For SiO2 (P3_221), the goal is a minimum direct gap of 5.739 eV within 0.010 eV, and the biaxial strain in the (0001) plane that gives it is sought through LDA calculations in ABINIT. The crystal structures had been relaxed with PBE before these calculations. Only the settings -2.4, -1.2, 0, +1.2 and +2.4 % were available for the runs.

With the setting at 0 %, the first result is 5.786 eV.

A second run at +1.2 % is needed, because the value is too high and one point alone does not show the direction. It gives 5.735 eV.

Here the target of 5.739 eV is met within the tolerance, after two runs in total.